## Finding the share of Na replaced by Li that gives Na3Sb (P6_3/mmc) the volume per atom I want

The question is at which share of Na replaced by Li the volume per atom of Na3Sb (P6_3/mmc) reaches 26.095 Å³, within 0.500 Å³, and PBEsol calculations in GPAW are used to find it. Runs are only possible at 0, 33.3, 66.7, 83.3 and 100 %, so the answer has to come from one of those settings.

At 0 %, the first result is 28.786 Å³. The first run used the setting at the very end of the range, and its result was too high, so the search continued with the settings on the only side left, beginning with 66.7 %. It gave 22.561 Å³. A straight line through the last two runs reaches the target at about 29 %. The nearest available setting is 33.3 %, which gives 25.764 Å³. The result is within the tolerance, which ends the search after three runs.